This section describes a search among 8 crystals of space group P3_121 for a transverse speed of sound of 1.9 km/s, with a tolerance of 0.1 km/s. Calculations are performed with PBEsol in Quantum ESPRESSO, one candidate at a time.

Earlier calculations provide the mean nearest-neighbour distance for each candidate. These values are collected below.

| candidate | mean nearest-neighbour distance (Å) |
|---|---|
| InPO4 | 1.63 |
| BeCl2 | 2.02 |
| BeF2 | 1.55 |
| GeS2 | 2.24 |
| GeO2 | 1.75 |
| HgTe | 2.75 |
| BeH2 | 1.43 |
| Se | 2.44 |

Candidates are selected using a trend found in earlier results for crystals of space group P3_121: those with a larger mean nearest-neighbour distance mostly have a lower transverse speed of sound. As the first candidate, HgTe is calculated, and its transverse speed of sound comes out as 1.3 km/s. The last result falls short of the target. A candidate with a smaller mean nearest-neighbour distance is therefore calculated: Se (2.44 Å), which yields 1.9 km/s. The search ends here, since this crystal reaches the target of 1.9 km/s within the tolerance after two runs.